Finding the right biaxial strain in the (0001) plane for a chosen in-plane stress in Sn3Se5S (P3m1)

For Sn3Se5S (P3m1), the aim is an in-plane stress of 0.8 GPa, within 0.2 GPa. The question is what biaxial strain in the (0001) plane gets there, and SevenNet-0+D3(BJ) calculations in SevenNet answer it. Not every setting is open to calculation. Runs can be carried out at -2, -1, +1 and +2 % only.

A first calculation is made at -2 %. It returns -2.2 GPa. It is well established that more stretching needs more tensile stress. Given that the current value is too low, -1 % is the natural next choice, and it yields -1.1 GPa.

The last two points, joined by a straight line, suggest about +0.7 %. Taking the nearest setting, +1 %, the result is 0.9 GPa. Close enough: the search is complete.